Choosing the strain along [0001] under uniaxial stress for MoN (P6_3/mmc) to reach a set mean nearest-neighbour distance

The question here is at which strain along [0001] under uniaxial stress the mean nearest-neighbour distance of MoN (P6_3/mmc) reaches 2.1600 Å, within 0.0006 Å. We answer it with PBEsol calculations in VASP. Only the settings 0, +0.8, +1.6 and +2.4 % were available for the runs.

The initial setting is +0.8 %, and it gives 2.1512 Å. Because stretching a crystal usually moves its atoms apart, a result that is too low tells us which side of the range to try next. We therefore choose +1.6 % and obtain 2.1555 Å.

Based on a linear estimate through the last two runs, the target should lie at about +2.44 %. At +2.4 %, the nearest available setting, the result is 2.1598 Å. The search is therefore complete after three runs.